### Which of the crystals of space group P-6m2 that contain nitrogen has the wanted longitudinal speed of sound?

Exercise: which of 11 crystals of space group P-6m2 that contain nitrogen has a longitudinal speed of sound of 6.521 km/s, within 0.090 km/s? The longitudinal speed of sound is calculated with PET-OMat-S in UPET, one candidate at a time.

Each candidate comes with a known mean atomic mass, shown in the table.

```
candidate  mean atomic mass (u)
Zr3W2N5                   71.14
ScV2BrN2                  42.46
Nb3MoN4                   53.84
TaMoN2                    76.23
Nb3CN2                    53.12
VW2N3                     76.77
Hf2NCl                   101.61
TaV2N3                    54.14
W5MoN6                    91.60
Ta4WN5                    97.77
WMoN2                     76.95
```

To choose, we look at earlier results for crystals of space group P-6m2 that contain nitrogen. There, a lower longitudinal speed of sound mostly goes with a higher mean atomic mass.

We start with ScV2BrN2. The result is 6.693 km/s. The result lies above the target. So we turn to Nb3CN2, which has a higher mean atomic mass of 53.12 u. Its value is 8.345 km/s. For Nb3CN2 the value moved the wrong way. The rule of thumb fails here. The mean atomic mass alone does not decide the result. We continue. We are too high. A crystal with a higher mean atomic mass should help. W5MoN6 has 91.60 u and gives 6.064 km/s. By a linear estimate, the target needs a mean atomic mass of about 83.89 u. The nearest crystal left is WMoN2, with 76.95 u. Its value is 6.520 km/s. This matches the target of 6.521 km/s, so this crystal is the answer.